# Searching point defects in crystals that contain selenium for a target change in volume per atom

We sought, among 12 point defects in crystals that contain selenium, one with a change in volume per atom of -10.3 %, within 0.3 %. The change in volume per atom was calculated for one candidate at a time, using r2SCAN+rVV10 in VASP. Values of the distance to the site's neighbours from earlier calculations are available for all candidates and are collected in the table below.

| candidate | crystal structure | defect | mean distance to neighbours (Å) |
|---|---|---|---|
| HfPt2SnSe8 | P2/m | Ga-doped, cell of 24 atoms | 2.6235 |
| W2Te2SeS | P3m1 | Cl-doped, cell of 24 atoms | 2.4902 |
| TiSnSe4 | P-3m1 | 25% Bi | 3.2510 |
| TaWMo2Se8 | P-6m2 | Hf-doped, cell of 36 atoms | 2.6310 |
| MoSe2 | P6_3/mmc | 25% Ca | 2.8825 |
| PtSnSe4 | P-3m1 | Ga-doped, cell of 24 atoms | 2.6165 |
| ZrSe2 | CdI2 type | Fe-doped, cell of 27 atoms | 2.5108 |
| MoSeS | P3m1 | 25% Br | 2.6951 |
| InSe | P6_3/mmc | 25% Re | 2.4393 |
| Bi5SbTe3Se3 | P3m1 | 6.67% Co | 2.5858 |
| Mo4Te4Se3S | P3m1 | Ta-doped, cell of 48 atoms | 2.7571 |
| SnSeS | P3m1 | Al-doped, cell of 24 atoms | 2.4864 |

In earlier results for point defects in crystals that contain selenium, those with a larger distance to the site's neighbours were mostly found to have a larger change in volume per atom, and the candidates were selected accordingly.

With Ta-doped Mo4Te4Se3S as the first candidate, the change in volume per atom is 0.5 %. Being too high, the value calls for a smaller distance to the site's neighbours. For InSe with 25% Re, with 2.4393 Å, the result is -10.3 %. No other candidates were needed, because this crystal meets the target of -10.3 % within the tolerance.